Which of 11 crystals of space group Cm has a minimum direct gap of 0.28 eV, to within 0.07 eV? We calculate the minimum direct gap with r2SCAN in GPAW, one candidate at a time. The crystal structures had been relaxed beforehand with a different method, PBE.

For each candidate the mean atomic mass is known in advance, as shown in the following table.

```json
[
  {"candidate": "Sc2AlInN4", "mean atomic mass (u)": 35.97},
  {"candidate": "Al3GaAs3P", "mean atomic mass (u)": 50.80},
  {"candidate": "SrSiGe2S5", "mean atomic mass (u)": 46.81},
  {"candidate": "Al3Ga3P5N", "mean atomic mass (u)": 38.25},
  {"candidate": "Ga7InAs3P5", "mean atomic mass (u)": 61.41},
  {"candidate": "AlIn4As5", "mean atomic mass (u)": 86.09},
  {"candidate": "Al2GaP3", "mean atomic mass (u)": 36.10},
  {"candidate": "Ga3AlN4", "mean atomic mass (u)": 36.52},
  {"candidate": "Al2Ga5InAs8", "mean atomic mass (u)": 69.80},
  {"candidate": "ScAlIn2N4", "mean atomic mass (u)": 44.70},
  {"candidate": "Ga4SbAsP2", "mean atomic mass (u)": 67.19}
]
```

We choose with a rule drawn from earlier results for crystals of space group Cm: a higher mean atomic mass mostly means a smaller minimum direct gap.

The search begins with Al2GaP3, which gives 2.14 eV. The result lies above the target. We therefore move to Al2Ga5InAs8, with a higher mean atomic mass of 69.80 u, and obtain 0.64 eV. To bring the value down, we pick AlIn4As5, whose mean atomic mass of 86.09 u is higher. This yields 0.31 eV. The search is therefore over: this crystal meets the requirement.